Finding the strain along [001] under uniaxial stress that gives Fe3Co4Pt (Cmmm) a chosen mean nearest-neighbour distance

At which strain along [001] under uniaxial stress does the mean nearest-neighbour distance of Fe3Co4Pt (Cmmm) come to 2.4258 Å? The tolerance is 0.0006 Å. To answer this, I ran PBEsol calculations in VASP 6.6.1. The calculations can only be done at -2.4, -1.2, 0, +1.2 and +2.4 %.

At 0 %, the first run gives 2.4214 Å. So far the result is too low. Since stretching a crystal usually moves its atoms apart, the next setting should be +1.2 %. The run with +1.2 % gives 2.4261 Å. This value is close enough to 2.4258 Å. No further runs are needed.